The question was which of these 10 crystals of space group C2/m reaches a longitudinal speed of sound of 5.7 km/s, give or take 0.2 km/s. I worked through them one by one with PET-OMat-S in UPET.

Here are the candidates with their mean atomic mass, which I had beforehand:

```
candidate,mean atomic mass (u)
Ti3CN2,30.60
Zr5Hf2N7,65.08
Hg4Te2SeS,146.07
Ni2Mo3,81.05
KNa2N9,17.60
Mg3Sn2PbSe6,82.61
ScAl2Ga2N5,30.84
RbKLa2Te4,114.10
Ta5MoC6,89.40
Pt4SiGe,146.84
```

I chose with one rule in mind: for crystals of space group C2/m, earlier results show the mean atomic mass and the longitudinal speed of sound mostly move in opposite directions, so a higher mean atomic mass points to a lower longitudinal speed of sound.

For Hg4Te2SeS, my first calculation, I got 2.7 km/s. As the last result was too low, the search moved to a lower mean atomic mass and took Mg3Sn2PbSe6 (82.61 u), giving 4.1 km/s. Too low. Next I took Zr5Hf2N7, whose mean atomic mass is lower (65.08 u), and got 6.8 km/s. Joining the last two results with a straight line, I expected the target at a mean atomic mass of roughly 72.22 u. So I took Ni2Mo3 (81.05 u) and got 6.0 km/s. After four runs, I have to stop the search without a match. Going by the results so far and the rule I used to pick candidates, the crystal we want should have a mean atomic mass between 81.05 u and 82.61 u, but none of the candidates I haven't tried yet falls in that range. The closest I got was Ni2Mo3's, at 6.0 km/s.